A target minimum optical phonon frequency among crystals that contain zinc

The target is a minimum optical phonon frequency of 110.05 cm⁻¹, within 6.00 cm⁻¹, and the candidates are 16 crystals that contain zinc. Calculations with PBEsol in GPAW are run for one of them at a time.

From earlier calculations we already know the bulk modulus of every candidate. They are collected here.

```
candidate      structure  bulk modulus (GPa)
MgZn2BeTe4          P3m1                47.8
Zn3PbSe2S2          Cmm2                47.6
ZnNi              P4/mmm               174.2
MgZn2Se3            Imm2                58.6
ZnSnSeS             P3m1                24.9
Zn2Ge       antifluorite                73.1
Mg2ZnCdO4         P4/mmm               161.0
Zn4TeSe2S           Pmm2                64.3
ZnPd              P4/mmm               168.0
Zn2HgSeS2           Imm2                67.9
Zn3TeSe2           P-3m1                74.6
MnZn2             P4/mmm                82.4
HfZnO3               R-3               171.3
Zn2TeS               R3m                60.6
MgZn2Se3           I-4m2                58.9
ZnS             wurtzite                79.3
```

For crystals that contain zinc, earlier results suggest that where the bulk modulus is higher, the minimum optical phonon frequency is mostly higher as well. That points us toward the next candidate. The first candidate is MgZn2Se3 (Imm2), and its minimum optical phonon frequency comes out as 65.44 cm⁻¹. Since the value is too low, we pick a candidate with a higher bulk modulus. That is ZnS, at 79.3 GPa, which yields 69.04 cm⁻¹. The value falls short, so we go to MnZn2, whose bulk modulus of 82.4 GPa is higher. We obtain 52.96 cm⁻¹. The result for MnZn2 went against the rule of thumb, away from the target. This shows the bulk modulus is not the whole story, and the search continues. We are below the target, so we move to a higher bulk modulus and take Mg2ZnCdO4 (161.0 GPa). The result is 111.21 cm⁻¹. This crystal satisfies the requirement, and we can stop after four runs.